Among 14 crystals of three elements, we look for one with a mean nearest-neighbour distance of 2.089 Å within 0.030 Å, calculating candidates one at a time with LAK in VASP 6.6.1.

Known values of mean atomic mass for the candidates are given below.

```
candidate,structure,mean atomic mass (u)
In4As3P,P-43m,89.38
Zn3CdO4,P-4m2,46.57
KCaCl3,cubic perovskite,37.11
GeSb2S4,I-4m2,63.48
GaBP2,R3m,35.62
LiZnAs,half-Heusler,49.08
Na2ClF,P4/mmm,25.11
Fe2NiSn,F-43m,72.27
Co2WMo,Cmmm,99.41
LiSrH3,cubic perovskite,19.52
PdPtSi2,Pmc2_1,89.42
In4SbAs3,P-43m,100.73
GeSb2S4,R-3m,63.48
KMnBi,P4/nmm,101.01
```

Earlier results for crystals of three elements show that those with a higher mean atomic mass mostly have a larger mean nearest-neighbour distance, which guides the choice.

1. First, GeSb2S4 (R-3m) is calculated, giving 2.539 Å.
2. The value exceeds the target, so LiSrH3, with a lower mean atomic mass of 19.52 u, comes next and gives 2.067 Å.

This crystal matches the target of 2.089 Å within tolerance and is the one sought, found after two runs.